### Finding the share of S replaced by Se that gives WMoTeS3 (single layer) a set lattice parameter b

The task was to find the share of S replaced by Se that brought the lattice parameter b of WMoTeS3 (single layer) to 5.689 Å, within 0.010 Å. Calculations were done with Stillinger-Weber in LAMMPS. The available runs covered 0, 33.3, 66.7 and 100 % and no other settings.

A first run at 100 % gave 5.828 Å. With the first run at one end of the range and its value too high, the remaining settings all lay on one side. We ran 66.7 % next and obtained 5.755 Å. A linear estimate from the last two runs put the target near 37 %, so we ran at 33.3 %, the closest setting available. It gave 5.693 Å. That result lay close enough to the target of 5.689 Å, so no further runs were made.